We are given 12 crystals that contain barium. We look for one whose elastic constant C12 equals 84.63 GPa to within 3.00 GPa. Each candidate is calculated separately with SevenNet-l3i5 in SevenNet 0.13.0.

The table lists the mean nearest-neighbour distance of each candidate. These values come from earlier calculations.

| candidate | structure | mean nearest-neighbour distance (Å) |
|---|---|---|
| Ba2CuS3 | P-6 | 2.50 |
| Ba2ZnWO6 | Fm-3m | 2.17 |
| Ba2TaCoO6 | P4/mmm | 2.16 |
| Ba2HfPbO6 | Fm-3m | 2.28 |
| BaSrTi2O6 | R3m | 2.06 |
| Ba3ZnP2O | P4/mmm | 2.49 |
| Ba2ScHfO6 | Fm-3m | 2.27 |
| Ba2ZrTiO6 | Fm-3m | 2.20 |
| BaSrZr2O6 | P4/mmm | 2.28 |
| Ba2TiMnO6 | Fm-3m | 2.16 |
| BaCaFe2O6 | P4/mmm | 2.11 |
| Ba2ZrHfO6 | P4/mmm | 2.28 |

Among crystals that contain barium, a larger mean nearest-neighbour distance mostly goes with a lower elastic constant C12. This is known from earlier results. It helps us choose the next candidate. A first calculation for Ba2ZrTiO6 yields an elastic constant C12 of 94.75 GPa. Too high. Next comes Ba2ScHfO6, with a larger mean nearest-neighbour distance of 2.27 Å. It yields 84.82 GPa. The result agrees with the target 84.63 GPa within the tolerance. The search ends with this crystal after two runs.